To find the thickness of a film with (010) faces that brings the band gap of MgSiN2 (Pna2_1) to 3.18 eV, within a tolerance of 0.02 eV, a sequence of r2SCAN calculations was run with VASP 6.6.1. In practice this question can only be addressed at 6.5, 9.7, 12.9 and 16.2 Å, since these are the only settings at which runs are possible.

The first run, at 9.7 Å, gives 3.47 eV. This value is too high, and since a single run cannot show which direction to take, a second run is made at 12.9 Å, giving 3.54 eV.

Since the last step led away from the target, the calculation is placed on the other side at 6.5 Å and returns 3.19 eV. This lies within the tolerance, and the search ended there.

The runs described above are collected in the following table in the order in which they were carried out.

```
thickness (Å)  band gap (eV)
9.7                     3.47
12.9                    3.54
6.5                     3.19
```